## A chosen density for Mg4ZnO5 (R-3m), reached by varying the biaxial strain in the (10-10) plane

The target for Mg4ZnO5 (R-3m) is a density of 4.146 g/cm³, within 0.020 g/cm³. The setting to find is the biaxial strain in the (10-10) plane, and PBE calculations in the unnamed code are used for it. Keep in mind that runs are restricted to -3, -1.5, 0, +1.5 and +3 %.

The first run, at -3 %, gives 4.327 g/cm³. So far the result is too high. We know that stretching a crystal usually lowers its density. That points to -1.5 %, which gives 4.232 g/cm³.

A straight line through the last two runs reaches the target at about -0.1 %. The nearest available setting is 0 %, which gives 4.140 g/cm³. That matches 4.146 g/cm³ within the tolerance, so no more runs are needed.